The question is which of 11 crystals of space group I4/mcm has a formation energy of -2.507 eV/atom, to within 0.100 eV/atom. The formation energy is calculated for one candidate at a time with PBEsol in Quantum ESPRESSO 7.5. Values of mean nearest-neighbour distance already calculated for the candidates:

```
candidate	mean nearest-neighbour distance (Å)
NbV4Si3	2.437
PdPb2	2.939
Ba3AlO5	2.184
Mo5SiB2	2.291
RuSn2	2.774
Co2Pd	2.259
NaGaS2	2.486
CaTiO3	2.035
CaMoO3	2.069
CoSn2	2.700
SrSnO3	2.160
```

Earlier results for crystals of space group I4/mcm show that those with a larger mean nearest-neighbour distance mostly have a higher formation energy, which guides the choice here.

The calculation for CoSn2, the first candidate, gives -0.120 eV/atom.

As the result is above the target, the next candidate should have a smaller mean nearest-neighbour distance. SrSnO3, at 2.160 Å, comes out at -2.324 eV/atom.

The last two results, joined by a straight line, point to a mean nearest-neighbour distance of about 2.115 Å. Running CaMoO3 (2.069 Å), the nearest remaining, gives -2.443 eV/atom.

This crystal is the one sought, and the search ends.